Take Zn2CdS3 (Imm2). Which biaxial strain in the (100) plane gives it a minimum direct gap of 1.484 eV, to within 0.010 eV? We'll find out by running PBEsol in CP2K. We can't pick any setting we like. We can run at -0.5, 0, +0.5 and +1 %, and only there.

First run: 0 %. Result: 1.456 eV.

That's too low. One run doesn't tell us which way to go. So we try +0.5 % next. It gives 1.403 eV.

That moved us away from the target. So next is −0.5 %, on the other side. We get 1.505 eV.

−0.5 % and 0 % are neighbours. The target of 1.484 eV lies between their results. Neither result is within the tolerance, though. The closest is −0.5 %, with 1.505 eV. A straight line between the two reaches 1.484 eV at about −0.29 %.